The question addressed here is at which biaxial strain in the (11-20) plane the band gap of Al3As2P (P3m1) equals 1.987 eV to within 0.005 eV. Calculations with HSE06@PBE in GPAW 26.7.0 are used to answer it. Structural relaxation preceded the calculations and was carried out with PBE. The available runs are restricted to the settings 0, +0.5, +1 and +1.5 %.

The initial run is made at 0 % and gives 2.059 eV. Because the initial run was made at the extreme setting and its value was too high, the search could continue in one direction only. At +1 % the value is 1.986 eV.

This lies within the tolerance, and the search is complete after two runs. From interpolation between the runs, exactly 1.987 eV corresponds to a setting of about +0.986 %.